Which of 11 crystals of space group P3m1 reaches a maximum atomic spin moment of 2.9 μB, within 0.1 μB? To answer this, the maximum atomic spin moment is calculated with PBEsol in CP2K 2026.2, one candidate after another. As a starting point, the table below collects the density of states near the Fermi level of each candidate, as obtained in earlier calculations.

```
candidate	DOS within 0.2 eV of the Fermi level (states/eV per atom)
Cr2SeS	0.56
MnHgSe2	0.02
LaTiO3	0.47
VAlAsN	0.50
TiNbCrN3	0.37
VPbSbN	0.59
Ti2MnCN2	0.53
CoNi3GePb	0.81
VMoN2	0.70
MnCoRu2Ge2	0.47
ZrHfVSe6	0.51
```

Previous results for crystals of space group P3m1 suggest an opposing trend: where the density of states near the Fermi level is higher, the maximum atomic spin moment is mostly smaller, and the search draws on this.

The search begins with VMoN2, whose maximum atomic spin moment comes out as 0.0 μB. This falls short of the target, and the search therefore turns to a crystal with a lower density of states near the Fermi level, namely TiNbCrN3 (0.37 states/eV per atom). Its result is 2.5 μB. Because the value is below the target, MnHgSe2 is tried next, since its density of states near the Fermi level of 0.02 states/eV per atom is lower. It returns 4.8 μB. After three runs, the search ends without a match. Taken together with the rule that guided the selection, the results so far place the wanted crystal at a density of states near the Fermi level between 0.02 states/eV per atom and 0.37 states/eV per atom, yet none of the candidates still untried falls within that interval. The closest result obtained was that of TiNbCrN3, at 2.5 μB.